### Working out the volume per atom needed for a given pressure in S (diamond)

The question was at which volume per atom the pressure of S (diamond) would reach 2.0 GPa, within 0.4 GPa, and we answered it with PBE calculations in VASP 6.6.1. Only the settings 21.25, 22.836, 23.322, 24.256, 24.291, 24.78 and 31.646 Å³ are admissible for the calculations.

We started at 22.836 Å³ and got 2.9 GPa. At this point the value was too high. We knew that a smaller volume means a higher pressure, so we moved to 24.291 Å³, which gave -0.1 GPa.

A straight line through the last two runs reached the target at about 23.273 Å³. The nearest setting available was 23.322 Å³, and it gave 1.8 GPa. That fell inside the tolerance, and we were done after three runs.